A search among sheets that contain selenium for a chosen electron affinity

Among 12 sheets that contain selenium, I looked for one with an electron affinity of 4.7 eV, within 0.1 eV, calculating the electron affinity with r2SCAN in VASP for one candidate at a time. The crystal structures had been relaxed beforehand with PBE+D3(BJ).

From earlier calculations, the band gap of every candidate is already known. The values are as follows.

```
candidate                       form  band gap (eV)
WMoSe4                      3 layers           1.08
Pt5Se8S2                    2 layers           0.45
As2Se3                      2 layers           0.91
MoSe2        turned 180°, Se over Se           1.55
Zr2Hf2Se3S5                 2 layers           0.86
Sb2Se3                  single layer           1.05
MoSeS                   single layer           1.78
Ga4Te2SeS               single layer           1.78
GeSn2Se6                    2 layers           0.61
SnSe2                       5 layers           0.79
Y2Se3                       2 layers           2.18
Hf3Se2S4                single layer           1.16
```

The search was guided by a trend seen in earlier results for sheets that contain selenium, namely that a larger band gap mostly comes with a smaller electron affinity.

I began with WMoSe4, whose electron affinity came out as 4.0 eV.

The result being too low, the next candidate was Pt5Se8S2, which has a smaller band gap (0.45 eV). It gave 4.7 eV.

This crystal is therefore the one sought, found after two runs.